The task: find, among 9 crystals that contain antimony, a crystal whose minimum optical phonon frequency is 71 cm⁻¹ within 4 cm⁻¹. We run LDA in SIESTA, one candidate at a time. Earlier calculations provide the volume per atom for every candidate, listed in the following table.

```
candidate     structure  volume per atom (Å³)
GeSb2Se4           R-3m                 23.94
Sb2Te2Se            R3m                 29.60
YPtSb      half-Heusler                 22.87
CdAgSb     half-Heusler                 22.55
Mg3Sb2            P-3m1                 25.42
GaAlSb2            C2/m                 22.65
CdCuSb     half-Heusler                 19.77
Sb2S3              R-3m                 22.97
Zn2SbBr             R3m                 27.36
```

Earlier results for crystals that contain antimony show that those with a larger volume per atom mostly have a lower minimum optical phonon frequency. We use this to choose the next candidate. We start with CdAgSb: 111 cm⁻¹. Above the target, so a larger volume per atom is next: Zn2SbBr with 27.36 Å³. Result: 29 cm⁻¹. A linear estimate through the last two points suggests a volume per atom near 24.90 Å³. Mg3Sb2, with 25.42 Å³, is the nearest candidate left, and it gives 76 cm⁻¹. So here is where the search ends. Going by the results so far and the rule we searched with, the crystal we want should have a volume per atom between 25.42 Å³ and 27.36 Å³. None of the untried candidates falls in that window. The closest we got was Mg3Sb2, at 76 cm⁻¹.